# Screening crystals of space group I4/mcm for a target bulk modulus

This search goes through 9 crystals of space group I4/mcm, one at a time, until one shows a bulk modulus of 237.5 GPa within 6.0 GPa. Method: HSE06 in the unnamed code.

Mean nearest-neighbour distance of each candidate, from earlier calculations:

```
candidate  mean nearest-neighbour distance (Å)
CoMo2                                   2.4733
RuSn2                                   2.7707
RuGe2                                   2.5398
Ir3Ge                                   2.5084
V2Co                                    2.3938
Hf2Co                                   2.6758
CoGe2                                   2.4731
Ta2Ni                                   2.5561
AlPd3                                   2.5495
```

In crystals of space group I4/mcm, mean nearest-neighbour distance is a useful guide, since earlier results mostly pair a larger mean nearest-neighbour distance with a lower bulk modulus.

1. The search begins with Ir3Ge, whose bulk modulus is 322.6 GPa.
2. The value lies above the target. A larger mean nearest-neighbour distance is called for, and Hf2Co, at 2.6758 Å, gives 139.5 GPa.
3. The last two results give a linear estimate of about 2.5862 Å for the mean nearest-neighbour distance. Among the remaining crystals Ta2Ni is closest, at 2.5561 Å. It gives 232.7 GPa.

Found after three runs: this crystal is within the tolerance of the target value.